### Biaxial strain in the (001) plane required for a target mean nearest-neighbour distance in Si2GeSn (P-4m2)

The question here is at which biaxial strain in the (001) plane the mean nearest-neighbour distance of Si2GeSn (P-4m2) reaches 2.4884 Å, within 0.0006 Å. Calculations with GFN1-xTB in tblite are used to answer it. Only the settings -1.5, -1, -0.5 and 0 % can be used for the calculations.

At 0 %, the first calculation gives 2.4964 Å. The value so far is too high. Since stretching a crystal usually moves its atoms apart, the next run moves to −0.5 %, which gives 2.4925 Å. A straight line through the last two runs reaches the target at about −1.03 %. The nearest available setting is −1 %, which gives 2.4885 Å. That result is close enough to 2.4884 Å, and the search stops.

The table below lists every run described above, in the order in which they were carried out.

| strain (%) | mean nearest-neighbour distance (Å) |
|---|---|
| 0 | 2.4964 |
| −0.5 | 2.4925 |
| −1 | 2.4885 |